Calculations with r2SCAN in the unnamed plane-wave code are used to identify the strain along [100] under uniaxial stress that brings the static permittivity of Nb2O5 (C2/m) to 38.4, within 0.1. The set of permitted settings comprises -0.8, 0, +0.8 and +1.6 % and nothing beyond these.

The search begins at 0 %, where the result is 39.3.

As the value is too high and the direction of change is not yet known, a second run at +1.6 % is performed, with a result of 38.4.

The target is thereby reached within the tolerance, and the search closes after two runs.